The aim is to locate the biaxial strain in the (001) plane for which the band gap of SrTiO3 (I4/mcm) comes to 2.00 eV within 0.01 eV, using PBEsol in VASP 6.6.1. Keep in mind that the available settings are limited to -3, -2, -1 and 0 %.

The search begins at 0 %, which gives 1.92 eV. The first run used the setting at the very end of the range, and its result was too low, so the search continued with the settings on the only side left, beginning with -1 %. It gave 2.00 eV. That is within the tolerance of the target, so the search stops here.